The task here is to find the biaxial strain in the (0001) plane at which AlAgS2 (P3m1) has a mean nearest-neighbour distance of 2.404 Å, allowing 0.003 Å either way. The calculations use PET-MAD-S 1.6 in UPET 0.3.1. I can only run the calculation at the following settings: -3, -1.5, 0, +1.5 and +3 %.

The first run, at 0 %, gives 2.413 Å. My result is too high at this point. Since stretching a crystal usually moves its atoms apart, the next setting should be −3 %. It gives 2.385 Å. If I draw a straight line through the last two results, it meets the target near −1.0 %. I run the closest available setting, −1.5 %, and obtain 2.399 Å. Neither −1.5 % nor 0 % gives a result within the tolerance, although the target of 2.404 Å lies between them and no setting is available in between. The closest is −1.5 % with 2.399 Å. Interpolating linearly, I estimate that the target is reached at about −1.0 %.